Which of 9 films that contain antimony has a density of states near the Fermi level of 0.571 states/eV per atom within 0.010 states/eV per atom? Density of states near the Fermi level is calculated one candidate at a time with r2SCAN+rVV10 in the unnamed code. The mean nearest-neighbour distance of the candidates, from earlier calculations:

| candidate | crystal structure | film | mean nearest-neighbour distance (Å) |
|---|---|---|---|
| Th2SbAs(001) | – | 13 Å, As at the surface | 3.052 |
| Rb2SbCl6(111) | Fm-3m | 17.5 Å | 2.729 |
| ThSb(001) | rock salt | 9.4 Å | 3.093 |
| InCu2Sb(11-20) | P-6m2 | 6.3 Å | 2.549 |
| Th2BiSb(001) | – | 13 Å, Bi at the surface | 3.167 |
| NiSb2(010) | Pnnm | 12.5 Å | 2.500 |
| Th2SnSb(001) | – | 13 Å, Sn at the surface | 3.139 |
| In2AuSb3(010) | Imm2 | 7.0 Å | 2.762 |
| Cu3SbTe4(100) | I-42m | 15.1 Å | 2.553 |

The search is guided by earlier results for films that contain antimony: where the mean nearest-neighbour distance is larger, the density of states near the Fermi level is mostly higher as well.

1. The first candidate, Th2SnSb(001), gives 0.621 states/eV per atom.
2. The value is above the target, so the next candidate has a smaller mean nearest-neighbour distance. This is ThSb(001) (3.093 Å), which gives 0.569 states/eV per atom.

Match found after two runs: this crystal meets 0.571 states/eV per atom within tolerance.